I look for the biaxial strain in the (0001) plane that gives HfSiC2 (R3m) a strain normal to the plane of 0.6 %, within 0.1 %. Method: SCAN, run in GPAW 26.7.0. The available settings are -2.4, -1.2, +1.2 and +2.4 %, and nothing in between.

The first run, at +1.2 %, gives -0.6 %. Current result: too low. Because a crystal that is stretched in a plane usually gets thinner across it, the next setting is -2.4 %. It gives 1.2 %. From a straight line through the last two runs: about -1.2 %. Next run at -1.2 %, the closest I can use. Result: 0.6 %. This result is within the tolerance, so no further runs are needed.